The question is which of 10 crystals of three elements reaches a volume per atom of 14.66 Å³, with a tolerance of 0.80 Å³. Candidates are calculated individually with PBEsol in VASP 6.6.1. Each candidate's mean atomic mass is known beforehand and is given in the table below.

| candidate | mean atomic mass (u) |
|---|---|
| Li4ZrO4 (Cmcm) | 20 |
| SrCa2Te3 (C2/m) | 92 |
| MgMnO3 (I4/mcm) | 25 |
| CeAuSn (P6_3mc) | 152 |
| BaCa2As2 (Cmc2_1) | 73 |
| Zn3CdSe8 (R-3) | 78 |
| Sc2MnS3 (Immm) | 40 |
| SiCO4 (C222_1) | 17 |
| AgPd2Sn2 (P3m1) | 112 |
| Ti3P2N2 (P2_1/m) | 33 |

Earlier results for crystals of three elements show that those with a higher mean atomic mass mostly have a larger volume per atom. This guides the choice of the next candidate.

The first candidate is Zn3CdSe8, with a volume per atom of 21.16 Å³. Since the value is above the target, a crystal with a lower mean atomic mass is chosen next. This is Sc2MnS3 (40 u), which gives 16.79 Å³. Joining the two most recent results by a straight line indicates a mean atomic mass of about 21 u. Among those left, Li4ZrO4 (20 u) lies nearest and gives 10.59 Å³. Fitting a straight line to the last two points gives a target mean atomic mass near 33 u. Ti3P2N2, with 33 u, is the nearest candidate left and gives 14.90 Å³. This is within the tolerance. The search ends after four runs with this crystal.